## Among films with (11-20) faces: finding a crystal with a given ionisation energy

Among 15 films with (11-20) faces, we looked for one with an ionisation energy of 6.40 eV, within 0.05 eV. The ionisation energy was calculated with HSE03 in VASP, candidate by candidate. We did not relax the structures here. That had been done earlier with r2SCAN. The table shows the band gap of the candidates, as found in earlier calculations.

| candidate | crystal structure | film | band gap (eV) |
|---|---|---|---|
| ScCuTe2(11-20) | P3m1 | 8.5 Å | 1.600 |
| GeC5(11-20) | P3m1 | 8.3 Å | 0.984 |
| SnPb4Te3S2(11-20) | R-3m | 8.8 Å | 1.396 |
| AlGaIn3P5(11-20) | R3m | 4.0 Å | 2.470 |
| CdHgSeS(11-20) | R3m | 8.5 Å | 1.694 |
| InSb(11-20) | wurtzite | 4.6 Å | 1.824 |
| Al2In3As5(11-20) | R3m | 8.4 Å | 1.642 |
| Hg2TeSe(11-20) | R3m | 6.9 Å | 1.170 |
| Ga5Sb2As2P(11-20) | R3m | 6.2 Å | 0.633 |
| AlGaPN(11-20) | P3m1 | 5.2 Å | 1.827 |
| Cd2HgTeS2(11-20) | P3m1 | 8.6 Å | 1.734 |
| Cd2PCl(11-20) | P3m1 | 6.4 Å | 1.720 |
| MgZnO2(11-20) | R3m | 8.1 Å | 3.192 |
| SnPb4TeS4(11-20) | R3m | 4.2 Å | 1.747 |
| Ge4SnTe4Se(11-20) | R3m | 6.3 Å | 0.908 |

For films with (11-20) faces, earlier data linked band gap and ionisation energy. A larger band gap mostly came with a higher ionisation energy. That guided which candidate we tried.

First came Ge4SnTe4Se(11-20). Its ionisation energy was 5.17 eV.

This was too low. We picked AlGaIn3P5(11-20), with a larger band gap of 2.470 eV. The result was 5.93 eV.

The value fell short, so we moved to a larger band gap. MgZnO2(11-20), at 3.192 eV, gave 6.37 eV.

This was the one. It met the target of 6.40 eV, and the search ended after three runs.